**Finding the pressure that gives SrTiO3 (cubic perovskite) a target maximum zone-centre phonon frequency without LO shift**

At which pressure does the maximum zone-centre phonon frequency without LO shift of SrTiO3 (cubic perovskite) reach 546 cm⁻¹, within 2 cm⁻¹? Calculations with PBEsol in VASP answer this. Each run must use one of the following settings: 0, 1.5, 3 and 4.5 GPa.

Run 1 at 4.5 GPa: 560 cm⁻¹.

The first run was made at an end of the range, and its value exceeds the target. This leaves settings on one side only, and 3 GPa, run next, gives 551 cm⁻¹.

From a straight line through the last two results, the target lies near 2.2 GPa. At 1.5 GPa, the closest available setting, the result is 542 cm⁻¹.

The results for 1.5 GPa and 3 GPa bracket 546 cm⁻¹, and no setting lies between them. Both miss the tolerance. 1.5 GPa is the closer, at 542 cm⁻¹. A straight line through the two results crosses the target at about 2.2 GPa.

The table below lists all runs described above, in the order in which they were made.

```
pressure (GPa),"max. phonon at Γ, no LO shift (cm⁻¹)"
4.5,560
3,551
1.5,542
```